Which of 13 crystals that contain antimony has a Young's modulus of 19.01 GPa, within 4.00 GPa? The Young's modulus is calculated for one candidate at a time with PET-MAD-S 1.6 in UPET 0.3.1.

For each candidate, the volume per atom from earlier calculations is as follows.

```
candidate            volume per atom (Å³)
K2ZnCdSb2 (P-6m2)                    32.8
Ga5InSb6 (P3m1)                      29.9
AlGa2InSb4 (R3m)                     30.6
Al3Sb2As (I-4m2)                     27.2
Al3Ga2SbP4 (Cm)                      21.9
Mg6BiSbAs2 (Fmm2)                    26.7
AlGa4Sb4P (Cm)                       27.1
Al2Ga4SbP2N3 (Pm)                    16.2
Ga4SbP3 (P-43m)                      22.2
K4Ag2BiSb (Amm2)                     34.9
Mg4AlSb (R-3m)                       25.0
Ga4In6SbAs3P6 (Pm)                   25.2
NaIn3Sb2Te2 (P-4m2)                  36.7
```

In earlier results for crystals that contain antimony, those with a larger volume per atom mostly showed a lower Young's modulus. Candidates are chosen with this in mind.

Ga5InSb6 is taken first and gives 66.85 GPa. The value is too high. NaIn3Sb2Te2 is calculated next, because its volume per atom of 36.7 Å³ is larger. The result is 17.09 GPa. It is thus the crystal sought, found after two runs.